The question is which of 12 crystals of four elements has a density of 5.3 g/cm³, within 0.3 g/cm³. The density is calculated for one candidate at a time with PBE in VASP. The following table lists the candidates together with the mean atomic mass of each, already known.

| candidate | structure | mean atomic mass (u) |
|---|---|---|
| CoCuAu2Pd2 | Pm | 122 |
| NaLiSc2O4 | C2/m | 23 |
| Al4CoNi2Pt | P4mm | 60 |
| AlGaIn2O6 | P-6m2 | 42 |
| Zn5HgTeS5 | P3m1 | 68 |
| LiInCuS3 | Imm2 | 47 |
| Ca2TiRuO6 | P4/mmm | 33 |
| TaMnAlRh | F-43m | 91 |
| Ta2NbSi9C12 | P31m | 35 |
| GeBi2Te2S2 | R-3m | 116 |
| Al6GaSbAs6 | R3m | 57 |
| ZrCrMo4N6 | P3m1 | 51 |

Among crystals of four elements, a higher mean atomic mass has mostly gone with a higher density in earlier results, and the choice is made accordingly.

1. The first candidate is TaMnAlRh, whose density comes out as 10.7 g/cm³.
2. Being above the target, the result points to a crystal with a lower mean atomic mass. For Ca2TiRuO6, with 33 u, the calculation gives 4.6 g/cm³.
3. A straight line through the last two results places the target at a mean atomic mass of about 40 u. Of the remaining candidates, AlGaIn2O6 comes nearest (42 u), and it gives 6.0 g/cm³.
4. By a linear estimate, the target corresponds to a mean atomic mass of about 38 u. The candidate nearest to this, Ta2NbSi9C12 at 35 u, yields 5.1 g/cm³.

This is the crystal that was looked for, and the search stops here.